The target here is a mean nearest-neighbour distance of 2.5639 Å for MgCdCl4 (single layer), accepted within 0.0010 Å. Runs at different values of the biaxial strain in its plane are calculated with PET-MAD-S 1.6+D3(BJ) in UPET until one meets it. No run can be made at settings other than 0, +0.8, +1.6 and +3.2 %.

The search starts at 0 %, where the result is 2.5366 Å. So far the value is too low. It is known that stretching a crystal usually moves its atoms apart, and this points to +1.6 % as the next setting. The run there returns 2.5496 Å. The last two results define a straight line that reaches the target at about +3.36 %. Since the closest setting available is +3.2 %, the next run uses it and gives 2.5635 Å. That is close enough to the target of 2.5639 Å, and the search stops after three runs.

The table below lists every run described above, in the order in which it was made.

```
strain (%),mean nearest-neighbour distance (Å)
0,2.5366
1.6,2.5496
3.2,2.5635
```